**Locating the thickness of a film with (110) faces at which Hf3TiC4 (P4/mmm) attains a given surface energy**

Calculations with PBEsol in the unnamed plane-wave code are used to locate the thickness of a film with (110) faces at which the surface energy of Hf3TiC4 (P4/mmm) reaches 1.88 J/m² to within 0.01 J/m². Runs are limited to 4.5, 6.8, 9.1 and 11.4 Å, and no intermediate settings are available.

The initial calculation at 6.8 Å yields 1.92 J/m². Because this is above the target and one run cannot show the trend, a second run at 11.4 Å is needed. It yields 1.88 J/m². This lies within the tolerance, and the search is complete after two runs in total.